The biaxial strain in the (0001) plane that gives CuAu2 (P-3m1) a chosen density

Runs with AM05 in VASP determine the biaxial strain in the (0001) plane at which CuAu2 (P-3m1) has a density of 16.55 g/cm³, within 0.02 g/cm³. Runs are possible at -0.75, 0, +0.75 and +1.5 % only.

The search begins at +0.75 %, which yields 16.42 g/cm³.

The value so far is too low. Since stretching a crystal usually lowers its density, the search moves to 0 %, which gives 16.54 g/cm³. This lies within the tolerance, so the search stops here.